We require the strain along a shortest lattice vector under uniaxial stress that brings the film height of GeSb2Te3Se (single layer) to 11.10 Å (tolerance 0.01 Å). Runs were made with VASP 6.6.1 at the PBE level. The settings that can be calculated are -1, 0, +1 and +2 %. Values in between cannot be run.

The first run, at +2 %, gives 10.99 Å. The first result, taken at the end of the range, falls short of the target. That leaves settings on one side only, and +1 % is tried next, giving 11.02 Å. On a linear estimate the target lies at roughly -1.7 %, so the next run was at -1 %. It gives 11.10 Å. That is close enough to the target, and the search stops at this point.